## Matching a wanted maximum zone-centre phonon frequency without LO shift within a set of crystals of space group Pm-3m

The task is to find, among 14 crystals of space group Pm-3m, a crystal with a maximum zone-centre phonon frequency without LO shift of 509 cm⁻¹, within 10 cm⁻¹. We calculate the maximum zone-centre phonon frequency without LO shift for one candidate after another, with PET-OMAD-S in UPET 0.3.1. The following table gives the bulk modulus for each candidate, as obtained in earlier calculations.

```json
[
  {"candidate": "Ta3AlC", "bulk modulus (GPa)": 211},
  {"candidate": "MgNi3C", "bulk modulus (GPa)": 184},
  {"candidate": "Sc3AlO", "bulk modulus (GPa)": 97},
  {"candidate": "Zr3HfN4", "bulk modulus (GPa)": 249},
  {"candidate": "YRh3B", "bulk modulus (GPa)": 187},
  {"candidate": "Sc3NbN4", "bulk modulus (GPa)": 230},
  {"candidate": "Mg3ZnO4", "bulk modulus (GPa)": 173},
  {"candidate": "Sc3GaSi", "bulk modulus (GPa)": 60},
  {"candidate": "Sc3GaPb", "bulk modulus (GPa)": 56},
  {"candidate": "Ti4CN3", "bulk modulus (GPa)": 280},
  {"candidate": "Zn3GaN", "bulk modulus (GPa)": 98},
  {"candidate": "LaRh3B", "bulk modulus (GPa)": 162},
  {"candidate": "Ti3AlC", "bulk modulus (GPa)": 149},
  {"candidate": "HfNb3CN3", "bulk modulus (GPa)": 279}
]
```

In earlier results for crystals of space group Pm-3m, crystals whose bulk modulus is higher mostly have a maximum zone-centre phonon frequency without LO shift that is higher. This gives us a reasonable order in which to try the candidates. The first candidate is HfNb3CN3, and its maximum zone-centre phonon frequency without LO shift comes out as 544 cm⁻¹. This is too high, so we turn to a crystal with a lower bulk modulus: Zr3HfN4, whose bulk modulus is 249 GPa. It gives 514 cm⁻¹. The result lies within the tolerance, which makes this the crystal sought. No further candidates need to be checked.